Finding the pressure that gives BeSe (zinc blende) a target lattice parameter a

Target: a lattice parameter a of 5.0026 Å for BeSe (zinc blende), to within 0.0100 Å, by varying the pressure. Calculations were done with MACE-MPA-0+D3(BJ) in MACE 0.3.16. We can carry out calculations at 0, 5, 10 and 20 GPa, and at no other settings.

Starting at 0 GPa, we obtain 5.1594 Å. At this stage the value is too high. Given that pressure usually shortens the lattice parameters, the next setting is 5 GPa, at 5.0706 Å. Linearly, the target should lie near 8.8 GPa. The closest setting available is 10 GPa, and it gives 4.9956 Å. That meets the tolerance, and the search finishes after three runs.